# Tuning the minimum direct gap of ZnS (wurtzite) by biaxial strain in the (10-10) plane

The aim of this series is to determine at which biaxial strain in the (10-10) plane the minimum direct gap of ZnS (wurtzite) reaches 2.164 eV, within 0.010 eV. Calculations with PBEsol in SIESTA are used to answer this. Runs are possible at -0.75, 0, +0.75 and +1.5 % and at no other settings.

The initial run was made at 0 % and produced 2.371 eV. To determine the direction of change, given that the value is too high, a second run was made at +0.75 %. It produced 2.271 eV. On a straight-line estimate through the last two results, the target lies at about +1.55 %. The next run was therefore made at +1.5 %, the nearest possible setting, and gave 2.169 eV. The search is therefore complete, having required three runs in total.